**Screening crystals that contain tin by effective electron mass**

This search goes through 10 crystals that contain tin for an effective electron mass of 0.338 mₑ, within 0.020 mₑ. PBEsol calculations in VASP treat one candidate at a time. Known values of the band gap, from earlier calculations:

\begin{tabular}{lrr}
\hline
candidate & structure & band gap (eV) \\
\hline
SrSnO3 & Imma & 1.857 \\
HfCd4SnO8 & P2/m & 0.925 \\
Mg2HfSnO6 & P4/mmm & 0.796 \\
Zr2GeSnO8 & I-4 & 3.468 \\
ZrTi2SnO8 & P-4m2 & 2.495 \\
Si5Sn3 & P-43m & 0.430 \\
ZrSnO3 & P4mm & 1.267 \\
BaCaSn2O6 & I-42m & 1.622 \\
SnSiO4 & P2\_1/c & 2.067 \\
GeSnS4 & P222\_1 & 2.055 \\
\hline
\end{tabular}

In earlier results for crystals that contain tin, band gap and effective electron mass mostly rise together. A candidate with a larger band gap is therefore expected to have a larger effective electron mass.

1. The first candidate is Si5Sn3, with an effective electron mass of 0.168 mₑ.
2. The last result is too low. A larger band gap points to Mg2HfSnO6 (0.796 eV), which gives 0.249 mₑ.
3. A linear estimate from the last two results gives a band gap of about 1.198 eV. The closest remaining candidate is ZrSnO3, with 1.267 eV. It gives 0.335 mₑ.

This crystal meets the target of 0.338 mₑ, and the search ends after three runs.